We calculate the mean nearest-neighbour distance of 10 crystals that contain indium with r2SCAN in VASP 6.6.1, one candidate at a time, until one comes within 0.0200 Å of 2.2734 Å.

Each candidate's mean atomic mass is available from the outset and is listed below.

| candidate | mean atomic mass (u) |
|---|---|
| ScGaIn2N4 (R3m) | 50.04 |
| Ga2InSbP2 (I-4m2) | 73.00 |
| InAu2SnSb (P3m1) | 149.85 |
| InNi3Au3Sn (Pmm2) | 125.06 |
| AlIn2AsP2 (Imm2) | 65.58 |
| LaMgInO4 (I4mm) | 48.86 |
| In4Cu2AsPSe4 (C222) | 84.01 |
| AlGaIn2S6 (R3) | 51.87 |
| GaIn3Ag3Sb (Pm) | 107.44 |
| In2SnTe4 (I-4m2) | 122.68 |

The search draws on a trend seen in earlier results for crystals that contain indium: a higher mean atomic mass mostly comes with a larger mean nearest-neighbour distance.

The first candidate is AlIn2AsP2, and its mean nearest-neighbour distance comes out at 2.4438 Å. That is too high, so we move to a crystal with a lower mean atomic mass: LaMgInO4, at 48.86 u. It gives 2.0117 Å. Going by a straight line through the last two points, the target should sit at a mean atomic mass of about 58.99 u. The best match still available is AlGaIn2S6, with 51.87 u. Its result is 2.4209 Å. We need to come down, so we try ScGaIn2N4, whose mean atomic mass of 50.04 u is lower. The calculation gives 2.2445 Å. The search ends here without a match. Based on the results so far and the rule that guided the search, the wanted crystal should have a mean atomic mass between 50.04 u and 51.87 u, but none of the untried candidates falls in that range. The closest result came from ScGaIn2N4, at 2.2445 Å.